Which of these 8 sheets that contain indium has an ionisation energy of 5.692 eV, give or take 0.030 eV? We work through them one by one with r2SCAN+rVV10 runs in the unnamed plane-wave code.

Below is the band gap per candidate, as found in earlier calculations.

```
candidate,form,band gap (eV)
In2SeS,2 layers,1.7
ScInTe3,2 layers,0.8
InSe,single layer,2.1
GaIn5Te6,single layer,1.9
In2Se3,2 layers,1.2
Cr2InFeI4O4,single layer,0.3
Li3Ga2InS6,single layer,2.9
InTe,single layer,2.0
```

In earlier results for sheets that contain indium, those with a larger band gap mostly showed a higher ionisation energy. So we lean on the band gap when choosing.

Run 1 is In2SeS, and the ionisation energy comes out as 6.125 eV.

Since the value exceeds the target, the next candidate is In2Se3, whose band gap is smaller at 1.2 eV. Its result is 5.687 eV.

This one fits 5.692 eV within the tolerance, so the search ends here after two runs.